**Which of the crystals of four elements reaches the wanted minimum direct gap?**

We search 11 crystals of four elements for one with a minimum direct gap of 5.0 eV, within 0.1 eV, and calculate each candidate in turn with HSEsol in VASP. We relax the crystal structures with PBEsol before these calculations. The known mean atomic mass of every candidate appears in the following table.

| candidate | structure | mean atomic mass (u) |
|---|---|---|
| Ba2YBiO6 | P4/mmm | 67 |
| BaZr2PbO6 | Amm2 | 62 |
| Ba3Nb2PbO9 | P6_3/mmc | 63 |
| AlInB2N4 | P3m1 | 27 |
| Ba2TaBiO6 | Fm-3m | 76 |
| Rb4TiPtF12 | P-3m1 | 45 |
| Zr2TiPb3O9 | Pm | 66 |
| Zr2HfTiO8 | C222 | 45 |
| Sb2TeSeS | P2_1/m | 96 |
| KLaZr2O6 | Amm2 | 46 |
| CdPbSeS | P3m1 | 108 |

For crystals of four elements, earlier results link a higher mean atomic mass to a smaller minimum direct gap in most cases, and we pick candidates accordingly. Our first calculation, for Zr2TiPb3O9, yields 4.1 eV. The result is too low. Next comes KLaZr2O6, whose mean atomic mass is lower at 46 u, and it yields 5.1 eV. So this crystal is the one we look for, found after two runs.